### A target density among crystals of space group Cm that contain sulfur

Among 9 crystals of space group Cm that contain sulfur, the task is to find a crystal whose density is 5.62 g/cm³ to within 0.08 g/cm³. The density is calculated with LDA, in CP2K, candidate by candidate.

The table gives the known mean atomic mass for every candidate.

| candidate | mean atomic mass (u) |
|---|---|
| Mg3ZnS4 | 33 |
| Zn4Te3S | 85 |
| AlGa2In3Se3S3 | 70 |
| Hg4Pb4SeS7 | 121 |
| Cd2TeS | 96 |
| Zn4Pb4SeS7 | 87 |
| Cd4Pb4SeS7 | 99 |
| Sn4TeSe6S | 92 |
| PbTe3S | 124 |

Earlier results suggest that, within crystals of space group Cm that contain sulfur, the density is mostly higher where the mean atomic mass is higher. This informs the next choice. First comes Zn4Pb4SeS7. Its density is 6.34 g/cm³. That is too high. The next candidate has a lower mean atomic mass: AlGa2In3Se3S3 (70 u), which gives 4.80 g/cm³. The straight line through the two latest results meets the target at a mean atomic mass near 79 u. The next candidate, Zn4Te3S (85 u), returns 5.61 g/cm³. Close enough to 5.62 g/cm³, so this crystal is the one looked for.